# The share of Ge replaced by P at which Ge4Sn (C2/m) reaches a target distance to the site's neighbours

The question was at which share of Ge replaced by P the distance to the site's neighbours of Ge4Sn (C2/m) comes to 2.529 Å, within 0.004 Å. We answered it with PET-MAD-S 1.6 calculations in UPET. No setting other than 0, 4.17, 6.25 and 12.5 % is accessible to the calculations.

A first calculation at 4.17 % yielded 2.500 Å. The result fell short of the target. A second run at 6.25 % was needed to see which way to move, and it gave 2.499 Å.

The direction of the last step was wrong. A run on the other side, at 0 %, gave 2.531 Å. This lies within the tolerance of the target value. No further runs are needed. An interpolation between the runs places the exact value of 2.529 Å at about 0.27 %.